The task is to find, among 14 crystals that contain carbon, a crystal whose maximum zone-centre phonon frequency without LO shift is 657.47 cm⁻¹ within 30.00 cm⁻¹. I run PBE in the unnamed code for one candidate after another.

The table below lists the mean nearest-neighbour distance of each candidate, taken from earlier calculations.

```
candidate    structure  mean nearest-neighbour distance (Å)
HfTiMo2C4         C2/m                                2.159
GeC2O6              C2                                1.428
SnC7             P-43m                                1.718
Sn7C             P-43m                                2.529
Ta7NbC8           C2/m                                2.233
Ta2NbC3          P-3m1                                2.232
Si4GeC5            R3m                                1.904
Si3C             P-4m2                                2.068
BC2N            P222_1                                1.555
Si4Ge4SnC         Imm2                                2.326
Ta3NbC4          Pm-3m                                2.239
Si3Ge3Sn2C2         Cm                                2.137
SiC11               Cm                                1.568
WMoC             I-4m2                                2.083
```

I choose the candidates using a trend from earlier results: among crystals that contain carbon, the maximum zone-centre phonon frequency without LO shift is mostly lower where the mean nearest-neighbour distance is larger.

My first calculation is for Sn7C, which gives 405.30 cm⁻¹.

This is too low, so I take a crystal with a smaller mean nearest-neighbour distance next: Ta2NbC3, whose mean nearest-neighbour distance is 2.232 Å. It gives 650.73 cm⁻¹.

I have found my crystal. Ta2NbC3 comes to 650.73 cm⁻¹, after two runs in total.